Films that contain barium screened for a wanted density of states near the Fermi level

Among 11 films that contain barium, we looked for a density of states near the Fermi level of 1.02 states/eV per atom, within 0.02 states/eV per atom. The density of states near the Fermi level was computed with PBE in VASP 6.6.1 for one candidate at a time.

Earlier calculations give the mean nearest-neighbour distance of every candidate. These values are listed below.

```
candidate,crystal structure,film,mean nearest-neighbour distance (Å)
BaRu2As2(101),I4/mmm,11.9 Å,2.62
Ba2InBi(010),Amm2,10.6 Å,3.36
BaSb2(010),C2/m,12.9 Å,3.13
Ba2Sb(100),I4/mmm,10.6 Å,3.52
Ba2AlSb(010),Amm2,10.5 Å,3.16
BaCo2As2(101),I4/mmm,7.6 Å,2.48
BaNi2P2(100),I4/mmm,5.9 Å,2.44
BaAgO2(001),Cmcm,6.6 Å,2.19
BaSr2Si3(100),–,"8 Å, Sr at the surface",2.88
BaSi(100),–,"8 Å, Ba at the surface",2.92
BaSrMg2(010),Cm,8.1 Å,3.29
```

Among films that contain barium, a larger mean nearest-neighbour distance mostly goes with a higher density of states near the Fermi level, according to earlier results. This trend guided the search. The first candidate is BaSi(100). Its density of states near the Fermi level is 0.87 states/eV per atom. The value is too low. The next candidate, BaSrMg2(010), has a larger mean nearest-neighbour distance of 3.29 Å and gives 0.98 states/eV per atom. A straight line through the last two results puts the target at a mean nearest-neighbour distance of about 3.42 Å. Of the remaining candidates, Ba2InBi(010) comes nearest (3.36 Å). It gives 1.02 states/eV per atom. This is the crystal that was sought.